The target was a transverse speed of sound of 3.86 km/s, within 0.09 km/s, among 12 crystals of space group P4/mmm that contain germanium. Each candidate was calculated separately with PBEsol in GPAW 26.7.0.

The mean nearest-neighbour distance of each candidate was known from earlier calculations and is listed in the table below.

| candidate | mean nearest-neighbour distance (Å) |
|---|---|
| CsGeI2Br | 3.07 |
| NiRu2Si2Ge | 2.50 |
| ZrHfSiGe | 2.68 |
| Ba3GeSe4 | 3.05 |
| LuIn2Ge | 3.00 |
| TaWSi2Ge2 | 2.65 |
| CsGeI2F | 2.84 |
| Mg4SiGe | 2.74 |
| Ge2SeS | 2.73 |
| CoWSi2Ge2 | 2.51 |
| CsGeI2Cl | 3.01 |
| VWSi2Ge2 | 2.56 |

Earlier results for crystals of space group P4/mmm that contain germanium had shown that those with a larger mean nearest-neighbour distance mostly had a lower transverse speed of sound. This guided the choice of candidates.

Calculation began with VWSi2Ge2, whose transverse speed of sound came out at 4.20 km/s. This was too high, so a crystal with a larger mean nearest-neighbour distance came next: TaWSi2Ge2, with 2.65 Å. It gave 3.82 km/s. This crystal was the one sought, and no further candidates were examined.